Suppose a band gap of 2.04 eV is required, within 0.10 eV. Which of 10 crystals that contain germanium provides it? We calculate candidates one at a time, using VASP with PBE+D3(BJ). All geometries come from an earlier relaxation with PBEsol.

We start from the mean atomic mass, which is known for all candidates:

\begin{tabular}{lrr}
\hline
candidate & structure & mean atomic mass (u) \\
\hline
SiGe5N8 & Pm & 35.9 \\
Ge3N4 & P31c & 39.1 \\
Si3GeO8 & C2 & 23.7 \\
GeSn2Pb3 & Imm2 & 155.3 \\
GeSnO4 & P2\_1/c & 42.6 \\
MgGeO3 & C2/c & 29.0 \\
SiGeO4 & P2\_1/c & 27.5 \\
SiGeAs2O & Cc & 53.3 \\
LiGaGe & P6\_3mc & 49.8 \\
GeO2 & P3\_221 & 34.9 \\
\hline
\end{tabular}

Among crystals that contain germanium, earlier results show that the band gap is mostly smaller where the mean atomic mass is higher. This rule guides the search. A first calculation on GeO2 returns 3.22 eV. Too high, then. Next is SiGeAs2O, whose mean atomic mass of 53.3 u is higher, and it yields 0.75 eV. From a linear estimate, the target corresponds to a mean atomic mass near 43.7 u. The closest remaining crystal is GeSnO4, at 42.6 u, and its result is 1.00 eV. Too low, then. Next is SiGe5N8, whose mean atomic mass of 35.9 u is lower, and it yields 2.53 eV. To bring the value down, Ge3N4 is calculated (mean atomic mass 39.1 u, higher): 2.28 eV. After five runs, the search stops. Given the results and the guiding rule, the wanted crystal should have a mean atomic mass between 39.1 u and 42.6 u, yet no candidate still untried lies in that range. Of all the crystals computed, Ge3N4 came closest, with 2.28 eV.